Finding the biaxial strain in the (001) plane that gives YTaO4 (P2_1) a chosen minimum direct gap

The question here is at which biaxial strain in the (001) plane the minimum direct gap of YTaO4 (P2_1) comes within 0.010 eV of 3.220 eV. I answered it with PBEsol calculations in Quantum ESPRESSO 7.5. My runs can be set up at 0, +0.8, +1.6 and +2.4 % and nowhere else.

A first calculation at +0.8 % gives 3.252 eV. This is above the target. To learn which way to go, I made a second run at +1.6 % and obtained 3.191 eV. The target of 3.220 eV lies between the results for +0.8 % and +1.6 %, two neighbouring settings, but neither result is within the tolerance. The closer of the two is +1.6 %, with 3.191 eV. A straight line between the two results reaches 3.220 eV at about +1.22 %.